## Screening crystals that contain calcium for a given minimum direct gap

Using GPAW with GLLB-SC, the minimum direct gap is calculated for candidates from 10 crystals that contain calcium, one at a time, until one reaches 8.19 eV within 0.30 eV. Each structure had already been relaxed with HSE06, and these calculations were performed on the resulting geometries. The mean atomic mass is already known for every candidate and is listed below.

| candidate | structure | mean atomic mass (u) |
|---|---|---|
| CaSe | CsCl type | 59.5 |
| SrCa2PN | P4/mmm | 42.6 |
| CaTiO3 | I4/mcm | 27.2 |
| CaSnO3 | cubic perovskite | 41.4 |
| SrCa2AsN | P4/mmm | 51.3 |
| CaSiO3 | cubic perovskite | 23.2 |
| CaF2 | fluorite | 26.0 |
| CaCu2O2 | I4_1/amd | 39.8 |
| SrCa2SbN | P4/mmm | 60.7 |
| CaSi2O5 | C2/c | 22.0 |

Earlier results for crystals that contain calcium show that those with a higher mean atomic mass mostly have a smaller minimum direct gap, and this guides the choice of candidates.

Starting with SrCa2PN gives a minimum direct gap of 1.95 eV. Since the result is below the target, CaSi2O5 is chosen next for its lower mean atomic mass of 22.0 u. Its result is 8.84 eV. A straight line through the two most recent results gives an estimated mean atomic mass of 23.9 u for the target. CaSiO3, whose mean atomic mass of 23.2 u is the nearest available, gives 8.20 eV. The result is within tolerance of the target, which identifies this as the crystal sought.